### The maximum zone-centre phonon frequency without LO shift of crystals of space group Pm and the choice of a suitable crystal

Using PBE+D3(BJ) in VASP 6.6.1, the maximum zone-centre phonon frequency without LO shift is calculated for one candidate after another, in order to find which of 14 crystals of space group Pm reaches 448 cm⁻¹ within 8 cm⁻¹.

The volume per atom of each candidate is known from earlier calculations and is listed below.

```
candidate,volume per atom (Å³)
Zr3HfSe6S2,23.73
In4Se3S,28.56
Ga4Se3S,23.69
Mo4TeSe7,20.31
HfSnSe2S2,23.80
WMo3Se3S5,18.25
WMoS4,17.28
PtSnSe2S2,21.26
TiPtSe2S2,19.42
Al4Se3S,23.75
Sb2TeSeS,27.30
GaIn3Te4,33.74
GaIn3S4,24.89
GaIn3Se4,28.00
```

Among crystals of space group Pm, the maximum zone-centre phonon frequency without LO shift has in earlier results mostly fallen as the volume per atom rises, and the search is guided accordingly.

1. Starting with TiPtSe2S2, the calculated maximum zone-centre phonon frequency without LO shift is 374 cm⁻¹.
2. The value is too low. Taking WMoS4 next, whose volume per atom is 17.28 Å³ and thus smaller, gives 452 cm⁻¹.

The calculation for WMoS4 gives 452 cm⁻¹, which lies within the tolerance. The search therefore ends after two runs.